At which pressure does the lattice parameter a of ZrTi4N5 (Immm) come to 3.002 Å, within 0.001 Å? The question was answered with PBEsol calculations carried out in Quantum ESPRESSO 7.5. Runs are available at 0, 1.5, 3 and 6 GPa and at no other settings, which means the setting in question can only be one of these.

Starting at 0 GPa, the calculation gives 3.023 Å. It is known that pressure usually shortens the lattice parameters. With the current value too high, this pointed the search toward 3 GPa, and the run there gave 3.012 Å. A straight line through the last two runs reaches the target at about 5.7 GPa, so the nearest available setting, 6 GPa, is taken next and gives 3.002 Å. That is close enough to 3.002 Å to fall within the tolerance, and no further runs were needed.

Taken together, the runs described above are summarized below in the order of their execution.

| pressure (GPa) | a (Å) |
|---|---|
| 0 | 3.023 |
| 3 | 3.012 |
| 6 | 3.002 |